The aim was to find the share of As replaced by P for which the band gap of AlInSbAs (R3m) equals 0.359 eV within 0.007 eV. All runs used r2SCAN in VASP. The structures entering these calculations had been optimized with PBE. Calculations are available only at the following settings: 0, 25, 50, 75 and 100 %.

The first run, at 100 %, gives 0.398 eV. A value above the target at the limiting setting restricted the search to the settings on the opposite side. Accordingly, 50 % was chosen for the second run, and it gave 0.315 eV. A linear estimate from the last two results places the target near 77 %. At the closest available setting, 75 %, we obtain 0.363 eV. With the target of 0.359 eV reproduced within the tolerance, the search is complete.